Calculations with PBEsol in GPAW 26.7.0 are used to find the share of Li replaced by Ag at which the density of Li (fcc) comes to 0.8 g/cm³, within 0.5 g/cm³. The available runs cover 0, 25, 50, 75 and 100 % and nothing in between.

A first run at 75 % returns 8.6 g/cm³.

That is too high, and a single run does not show which way to go, so a second run follows at 100 %. It gives 10.8 g/cm³.

The value moved away from the target. We turn around and try 50 %, which gives 6.3 g/cm³.

The direction was right, but the step was too short. A run at 25 %, further along, yields 3.3 g/cm³.

Drawing a straight line through the last two points puts the target near 4 %. The closest setting we can use is 0 %, and it yields 0.6 g/cm³.

The value meets the target of 0.8 g/cm³ within the tolerance. The search is complete after five runs.